### Solving for the biaxial strain in the (111) plane at which C (diamond) reaches a target density

The question is at which biaxial strain in the (111) plane the density of C (diamond) reaches 3.525 g/cm³. A tolerance of 0.007 g/cm³ is allowed. Calculations with AIREBO in LAMMPS answer it. Only the following settings can be computed: -1, -0.5, 0, +0.5 and +1 %.

We start at +1 %. The result is 3.474 g/cm³. The value so far is too low. We know that stretching a crystal usually lowers its density. The next setting is therefore +0.5 %. It gives 3.510 g/cm³. Right direction, too small a step. The next run goes further, to 0 %. It returns 3.546 g/cm³. The search ends without a match. Neighbouring settings 0 % and +0.5 % bracket the target 3.525 g/cm³. Both results lie outside the tolerance. Setting +0.5 % comes closest, with 3.510 g/cm³. Interpolating between the two gives about +0.29 %.